**Search over biaxial strain in its plane for a target band gap of Sb2S3 (single layer)**

At which biaxial strain in its plane does the band gap of Sb2S3 (single layer) reach 1.149 eV, within 0.006 eV? Calculations with PBEsol in VASP 6.6.1 are used to find it. No settings other than -1.5, -0.75, 0, +0.75 and +1.5 % can be run.

The search begins at +1.5 %, which gives 1.070 eV. Too low at the extreme setting, so the next run moves inward. At +0.75 % the result is 1.092 eV. A linear estimate from the last two runs puts the target near -1.19 %. The next run is at -1.5 %, the closest setting available, and gives 1.187 eV. The last two results, joined by a straight line, reach the target at about -0.60 %. At -0.75 %, the nearest available setting, the result is 1.152 eV. This is within the tolerance, and the search ends after four runs.